Goal: a density of 4.73 g/cm³, within 0.20 g/cm³, among 10 crystals of four elements. Candidates are calculated singly with PET-OMAD-S in UPET.

The table below lists the mean atomic mass of every candidate, known beforehand.

| candidate | structure | mean atomic mass (u) |
|---|---|---|
| Ga2In2AsP3 | R3m | 67.12 |
| GaAuPdSb | P3m1 | 123.72 |
| Mg2Cu2SnSb | P-4m2 | 69.36 |
| Si2Ge4SnPb | Cm | 84.07 |
| Na2Cd3Se2S2 | Cmm2 | 67.25 |
| Hf2SiGeS2 | P-4m2 | 86.97 |
| GaInAsP3 | P3m1 | 58.73 |
| Ga2In2As3N | Fmm2 | 75.98 |
| TiRuW2O8 | Pm | 53.72 |
| Si2Ge4SnPb | I-4 | 84.07 |

The choice of candidate rests on a trend from earlier results for crystals of four elements. Those with a higher mean atomic mass mostly show a higher density.

The calculation for Ga2In2As3N, the first candidate, gives 5.80 g/cm³.

Above the target: the next choice is Ga2In2AsP3, with a lower mean atomic mass of 67.12 u, giving 4.76 g/cm³.

This crystal is the one sought, and the search ends.